# Dependence of the mean nearest-neighbour distance of Lu2Ni3Si5 (Ibam) on strain along [010] under uniaxial stress

At which strain along [010] under uniaxial stress does the mean nearest-neighbour distance of Lu2Ni3Si5 (Ibam) come to 2.3856 Å, within 0.0007 Å? The question is addressed by calculations with PET-OMat-S, carried out in UPET 0.3.1. Calculations are available only at -1, 0, +1 and +2 %, so the question can be answered only for these settings.

A first calculation is made at 0 % and gives 2.3812 Å.

As the result is too low and stretching a crystal usually moves its atoms apart, the search moves to +1 %. That run gives 2.3858 Å.

In total two runs were needed, as this result falls within the tolerance.

An interpolation between the calculated points places exactly 2.3856 Å at about +0.96 %.